**Picking one of the crystals that contain hafnium by its effective hole mass**

Which of 11 crystals that contain hafnium has an effective hole mass of 2.25 mₑ, give or take 0.07 mₑ? To answer this, we calculate the effective hole mass of one candidate after another, using LDA in VASP. The structures entering these calculations come from an earlier relaxation with PBEsol.

The following table shows the band gap for each candidate, as obtained in earlier calculations.

```
candidate	band gap (eV)
Zr2HfSnO8 (Amm2)	2.90
HfZnSi2O7 (C2)	3.98
Ba2Hf7S16 (R-3)	1.38
Ba2Hf2S3O3 (Fmmm)	0.63
NaLaHf2O6 (I-42m)	3.93
Ba2Hf7Se16 (R-3)	1.00
ZrHf3Se8 (I-42m)	0.51
HfSnPb2O6 (P4/m)	2.27
Zr3HfO8 (Pm)	4.21
HfSi2SnO8 (I-4m2)	2.84
HfMoO5 (C2/m)	1.87
```

Among crystals that contain hafnium, earlier results show that the effective hole mass is mostly larger when the band gap is larger, which gives us a sensible order in which to test the candidates.

Our first choice is NaLaHf2O6. Its effective hole mass is 1.15 mₑ.

Since we are below the target, the next candidate should have a larger band gap. We choose Zr3HfO8, whose band gap is 4.21 eV, and get 2.29 mₑ.

The search among the crystals is complete, since this one meets the target of 2.25 mₑ.